For BN (single layer), we search for the biaxial strain in its plane that gives an ionisation energy of 5.763 eV within 0.006 eV, using PBE in CP2K. Runs exist only at the following settings: -1, 0, +1 and +2 %.

At 0 %, the first calculation yields 5.807 eV.

Too high, but one run leaves the direction unknown. We therefore run at -1 %, which yields 5.765 eV.

That matches the target of 5.763 eV within the tolerance, and the search ends after two runs.